This section looks for an effective electron mass of 0.438 mₑ, within 0.010 mₑ, among 10 crystals of four elements. We compute the effective electron mass of each candidate separately, with PBEsol in VASP.

The band gap of each candidate is known from earlier calculations. The values are listed below.

| candidate | structure | band gap (eV) |
|---|---|---|
| MgZnCd2Te4 | P222_1 | 1.145 |
| AlGa2As2P | Cm | 1.258 |
| TiSn2Pb3O9 | Pm | 1.720 |
| SiGe2PbO8 | Cmmm | 0.713 |
| AlGa3In4P8 | P3m1 | 0.838 |
| Ba2SrHf3O9 | Cmmm | 3.547 |
| Al2AgAuS4 | P222_1 | 1.209 |
| Ag2PbP2O7 | P-1 | 2.066 |
| Hf2SiSnO8 | Immm | 2.049 |
| Mg2Cd4Se3S3 | P3m1 | 1.077 |

Earlier results for crystals of four elements show that those with a larger band gap mostly have a larger effective electron mass. This guides the choice of candidate.

For AlGa2As2P, the first candidate, the effective electron mass is 0.086 mₑ. The value falls short of the target. A larger band gap is called for. Ag2PbP2O7 has 2.066 eV and gives 1.387 mₑ. A linear estimate from the last two results points to a band gap near 1.477 eV. The closest remaining candidate is TiSn2Pb3O9 (1.720 eV). Its result is 0.441 mₑ. This crystal meets the target of 0.438 mₑ. No more candidates need testing.